For Fe2Si5 (P4/mmm), we search for the biaxial strain in the (001) plane that gives an in-plane stress of -5.7 GPa within 1.0 GPa. The calculations use PBE in Quantum ESPRESSO 7.5. Only the settings -3, -1.5, +1.5 and +3 % are open to calculation.

A first calculation at +3 % gives 9.0 GPa.

The current result is too high. It is known that more stretching needs more tensile stress. The search accordingly steps to -1.5 %, where the value becomes -5.4 GPa. The run at -1.5 % gives -5.4 GPa, which meets the target of -5.7 GPa. The search takes two runs.